The target here is an effective electron mass of 0.103 mₑ for Ga2InN3 (Cm), accepted within 0.006 mₑ. Runs at different values of the share of Ga replaced by Al are calculated with PBEsol+D3(BJ) in SIESTA 5.4.2 until one meets it. The set of settings for which runs can be carried out is fixed to 0, 25, 50, 75 and 100 %.

The first run, at 100 %, gives 0.229 mₑ. Because the first run was made at an extreme setting and came out too high, every remaining choice lies on one side of it. The workflow therefore moves to 50 %, and this run returns 0.169 mₑ.

The change was in the right direction but too small. Moving further, to 0 %, gives 0.106 mₑ. This value matches 0.103 mₑ within the tolerance, which ends the search.